Which of 13 crystals of two elements has a lattice thermal conductivity at 300 K of 60.70 W/(m K), within 5.00 W/(m K)? We calculate lattice thermal conductivity at 300 K for one candidate at a time, at the PET-OMAD-S+D3(BJ) level with UPET 0.3.1. For every candidate, mean atomic mass is known in advance:

| candidate | mean atomic mass (u) |
|---|---|
| SiO2 (rutile) | 20 |
| ZnTe (zinc blende) | 96 |
| SrS (rock salt) | 60 |
| BP (zinc blende) | 21 |
| HfO2 (P2_1/c) | 70 |
| BeSe (zinc blende) | 44 |
| BaCl2 (fluorite) | 69 |
| InSb (zinc blende) | 118 |
| MgO (rock salt) | 20 |
| MgS (rock salt) | 28 |
| NaCl (rock salt) | 29 |
| InP (zinc blende) | 73 |
| AlAs (zinc blende) | 51 |

Earlier results for crystals of two elements indicate that those with a higher mean atomic mass mostly have a lower lattice thermal conductivity at 300 K, which is used to guide the search. Starting with InSb yields 13.71 W/(m K). A lower mean atomic mass is needed, and ZnTe (96 u) is calculated next, returning 20.75 W/(m K). Since the value is too low, InP is tried next, having a lower mean atomic mass of 73 u. It yields 58.36 W/(m K). The result matches the target of 60.70 W/(m K), so this crystal is the one sought.